For IrRu5 (P-6m2), we vary the strain along [1-100] under uniaxial stress until the density matches 13.726 g/cm³ within 0.009 g/cm³. All runs use MACE-MPA-0 in MACE. The available settings are limited to 0, +0.8, +1.6 and +2.4 %.

The search begins at 0 %, which gives 13.844 g/cm³. The current value is too high. Since stretching a crystal usually lowers its density, the next run uses +1.6 % and gives 13.729 g/cm³. The search therefore ends after two runs, since the result falls within the tolerance.